### Search over strain along [001] under uniaxial stress for the target uniaxial stress of RuO2 (rutile)

The goal is the strain along [001] under uniaxial stress that brings the uniaxial stress of RuO2 (rutile) to -4.348 GPa, with a tolerance of 0.400 GPa. The runs use LDA in VASP 6.6.1. For this question, the workflow performs runs at -1, -0.5, +0.5 and +1 % and at no intermediate setting.

The first run, at +0.5 %, gives 2.233 GPa. The value so far is too high. Since more stretching needs more tensile stress, the search moves to -0.5 %, which gives -2.165 GPa. A linear estimate from the last two runs puts the target near -1.00 %. We run at -1 %, the closest available setting, and obtain -4.284 GPa. That is within the tolerance, which ends the search after three runs.

The following table collects every run from this report in the order of execution.

```
strain (%)  uniaxial stress (GPa)
0.5                         2.233
-0.5                       -2.165
-1                         -4.284
```